### The band gap of WMoS4 (single layer) as the strain along the line at right angles to a shortest lattice vector under uniaxial stress is varied

Our question concerns WMoS4 (single layer): what strain along the line at right angles to a shortest lattice vector under uniaxial stress brings its band gap to 1.879 eV, give or take 0.007 eV? To find out, we run PBE calculations in PySCF. The structures entering these calculations come from an earlier relaxation with PBEsol. Only -0.75, 0, +0.75 and +1.5 % are available as settings for the runs, and any answer must be chosen from among them.

A first run at 0 % gives a value of 1.859 eV. Because the result is too low and a single run says nothing about the direction, we add a run at +1.5 %. The result is 1.739 eV.

Because the result moved away from the target, we switch to the opposite side and run at −0.75 %, which gives 1.882 eV. That is close enough to the target of 1.879 eV, and the search stops after three runs. An interpolation between the runs places the exact value of 1.879 eV at about −0.652 %.